### A target change in volume per atom among point defects in crystals that contain selenium

Task: among 11 point defects in crystals that contain selenium, find one whose change in volume per atom is 1.8 %, within 0.1 %. The change in volume per atom comes from PBE+D3(BJ) calculations in the unnamed plane-wave code, done one at a time. For each candidate, the distance to the site's neighbours is already known from previous calculations. The table lists these values.

| candidate | crystal structure | defect | mean distance to neighbours (Å) |
|---|---|---|---|
| Pt2Se3S | P3m1 | 3.7% Sb | 2.6299 |
| In4Te2SeS | P3m1 | Sb-doped, cell of 32 atoms | 2.7897 |
| W2Se3S | Cm | 25% Nb | 2.5466 |
| W4Te3Se5 | Cm | Cl-doped, cell of 24 atoms | 2.5033 |
| Pt2TeSe2S | P3m1 | 11.1% Cl | 2.5523 |
| BiSb3Te5Se | R3m | N-doped, cell of 40 atoms | 2.1672 |
| NbWSe4 | P-6m2 | Bi-doped, cell of 24 atoms | 2.7823 |
| SnSeS | P-3m1 | Bi-doped, −0.8% biaxial strain in the (0001) plane, cell of 24 atoms | 3.1566 |
| TaSeS | P3m1 | As-doped, cell of 36 atoms | 2.5993 |
| Sb2Se3 | Pnma | I-doped, cell of 40 atoms | 3.1431 |
| GaIn3Se4 | Cm | Pb-doped, +1% biaxial strain in the (10-10) plane, cell of 32 atoms | 2.8611 |

For point defects in crystals that contain selenium, earlier results show that the change in volume per atom is mostly larger where the distance to the site's neighbours is larger. This helps in choosing which candidate to try.

The search starts with Cl-doped W4Te3Se5, which gives -0.5 %. The result is below the target. A crystal with a larger distance to the site's neighbours is next, Pb-doped GaIn3Se4 at 2.8611 Å, and it gives 1.5 %. Too low. The search moves to a larger distance to the site's neighbours and takes I-doped Sb2Se3 (3.1431 Å). Its result is 1.8 %. This is the crystal the search was aiming for.